Finding the biaxial strain in the (010) plane that gives Si4Ge3Sn (Pmm2) the volume per atom we want

We now use tblite and GFN1-xTB to find out at what biaxial strain in the (010) plane the volume per atom of Si4Ge3Sn (Pmm2) comes to 24.41 Å³, allowing a tolerance of 0.08 Å³. We are limited to a fixed set of settings here, namely 0, +1.5, +3 and +4.5 %, so no other values can be chosen.

A first run at 0 % returns 23.97 Å³. At the moment the value is too low. It helps to recall that stretching a crystal usually gives it more volume. Following this, we choose +3 %, and the result is 24.95 Å³.

A linear estimate from the last two runs points to about +1.3 %. The nearest setting we can use is +1.5 %, and it gives 24.44 Å³. That falls within the tolerance, and the search is complete.

The table below lists every run described above, in the order in which they were carried out.

| strain (%) | volume per atom (Å³) |
|---|---|
| 0 | 23.97 |
| 3 | 24.95 |
| 1.5 | 24.44 |